Locating a target minimum direct gap among sheets that contain tin

Which of 14 sheets that contain tin has a minimum direct gap of 0.63 eV, within 0.10 eV? The minimum direct gap is calculated with rVV10 in the unnamed plane-wave code for one candidate at a time.

The table below lists the mean nearest-neighbour distance of each candidate, taken from calculations made earlier.

```
candidate	form	mean nearest-neighbour distance (Å)
GeSnI2Br2	single layer	2.9770
PtSnSe4	2 layers	2.6045
Sn3TeSe8	single layer	2.7828
HfSn3S8	3 layers	2.6016
GeSnF4	2 layers	2.0181
Pt2Sn2Se5S3	2 layers	2.5451
SnTe	2 layers	3.0273
SnPb3O4	2 layers	2.2940
Pt2Sn3S10	single layer	2.5082
Ge3SnSe2S2	single layer	2.5330
GeSnS2	single layer	2.5119
FeSn2C6N6	single layer	1.3569
MgGeSn2O4	2 layers	2.0628
SnBiSbS4	2 layers	2.8159
```

Earlier results for sheets that contain tin show that those with a larger mean nearest-neighbour distance mostly have a smaller minimum direct gap. This relation guides the choice among the candidates. First, MgGeSn2O4 is calculated. Its minimum direct gap comes out as 1.72 eV. To bring the value down, a crystal with a larger mean nearest-neighbour distance is needed. GeSnS2, with 2.5119 Å, gives 1.73 eV. The rule of thumb fails for GeSnS2, whose result lies further from the target. Other things besides the mean nearest-neighbour distance matter, and the search continues. To bring the value down, a crystal with a larger mean nearest-neighbour distance is needed. GeSnI2Br2, with 2.9770 Å, gives 2.07 eV. Contrary to the rule of thumb, the result for GeSnI2Br2 moved away from the target. The mean nearest-neighbour distance does not settle the matter, so further candidates follow. To bring the value down, a crystal with a larger mean nearest-neighbour distance is needed. SnTe, with 3.0273 Å, gives 0.58 eV. With this result the search is complete after four runs, and this crystal is the one sought.